# Searching among crystals that contain lutetium for a given minimum direct gap

Which of the 15 crystals that contain lutetium has a minimum direct gap of 1.645 eV, within 0.200 eV? We calculate the minimum direct gap of one candidate after another with HSE06 in VASP. The geometries were taken from an earlier relaxation with r2SCAN, a method different from the one used here. The following list gives the known mean atomic mass for all candidates.

```
candidate    structure  mean atomic mass (u)
LuScAl2Se6      P2_1/c                  74.8
LaLuTaNbO8          P2                  59.6
LuVO4         I4_1/amd                  48.3
LuScAl2S6       P2_1/c                  46.6
LuNbPb2O6       P4/mmm                  77.8
Lu2Zr2O7         Fd-3m                  58.6
LuYSi2O7          C2/c                  39.3
LuYSc2O6           R32                  45.0
LuSc2AlO6        P-6m2                  38.8
LuAgSe2     P2_12_12_1                 110.2
LuN          rock salt                  94.5
LaLuYScO6           R3                  54.4
LaLuO3            P3m1                  72.4
LuAl2BiO6       P4/mmm                  53.4
LuScO3            R-3c                  53.6
```

For crystals that contain lutetium, earlier results indicate that the mean atomic mass and the minimum direct gap mostly move in opposite directions, with a higher mean atomic mass going with a smaller minimum direct gap. We let this guide the search.

1. The search starts with LuYSc2O6, for which the result is 5.192 eV.
2. The result is too high, so we pick LuN, which has a higher mean atomic mass of 94.5 u. Its calculation gives 1.623 eV.

We have therefore found the crystal in question and can stop here.